Among 10 crystals of space group R3c, we seek one with a minimum direct gap of 4.8 eV to within 0.2 eV, calculating the minimum direct gap with LDA in Quantum ESPRESSO for one candidate at a time. The calculations employ structures relaxed in advance with PBE. Known values of the mean atomic mass for all candidates are summarised as follows.

| candidate | mean atomic mass (u) |
|---|---|
| LiNbO3 | 29.57 |
| ScAlO3 | 23.99 |
| ZnSnO3 | 46.42 |
| ZnGeO3 | 37.20 |
| TiRuO3 | 39.39 |
| AlInO3 | 37.96 |
| TiVO3 | 29.36 |
| HfZnO3 | 58.37 |
| MgSiO3 | 20.08 |
| ScGaO3 | 32.54 |

For crystals of space group R3c, earlier data suggest that the minimum direct gap is mostly smaller where the mean atomic mass is higher, which is used to direct the search.

The first candidate, ScGaO3, gives a minimum direct gap of 3.5 eV.

The result is below the target, so ScAlO3, with a lower mean atomic mass of 23.99 u, is calculated next and gives 4.7 eV.

The result agrees with 4.8 eV within the tolerance, so this crystal is the one sought.